The question for Mg3Zn2O5 (I4/mmm) is which pressure puts its minimum direct gap at 3.06 eV, allowing 0.04 eV either way. We find out with PBE calculations in VASP 6.6.1. Only the settings 0, 5, 10 and 20 GPa were available for the calculations.

Our first run is at 0 GPa, and it comes out at 2.85 eV. Because the starting setting was already at the edge of the range, a result that is too low leaves the search with only one direction to move in. Trying 5 GPa next gives 3.08 eV. That is close enough to the target of 3.06 eV, and the search stops after two runs. From interpolation between the runs, exactly 3.06 eV corresponds to roughly 4.57 GPa.